The task is to find the biaxial strain in the (100) plane that gives V2O5 (Pmmn) a band gap of 1.944 eV. The result may differ from the target by 0.010 eV. Each run uses r2SCAN in VASP. The only settings that can be computed are -1.5, 0, +1.5 and +3 %.

The first run is at +3 %. It gives 2.231 eV. With the starting setting at the edge of what is available and its result above the target, the search can only proceed in one direction. It moves to +1.5 %, where the calculation returns 2.132 eV. A straight line through the last two runs reaches the target at about −1.3 %. The nearest available setting is −1.5 %. It gives 1.941 eV. This is within the tolerance of the target. The search stops here.